### LuYO3 (P6_3/mmc): finding the right strain along [0001] under uniaxial stress for a target band gap

What strain along [0001] under uniaxial stress puts the band gap of LuYO3 (P6_3/mmc) at 5.76 eV? Within 0.01 eV is good enough. We try settings one by one with PBE0@PBE in GPAW. We didn't relax the structures in this step. They'd been relaxed with PBEsol before. The choices are -3.6, -2.4, -1.2 and 0 %. Those are the only settings we can run.

Start with 0 %. It comes out at 5.85 eV.
The first run used the extreme setting. Its value came out too high. That leaves one direction. We try -2.4 % and get 5.76 eV.
That is inside the tolerance. We end the search after two runs.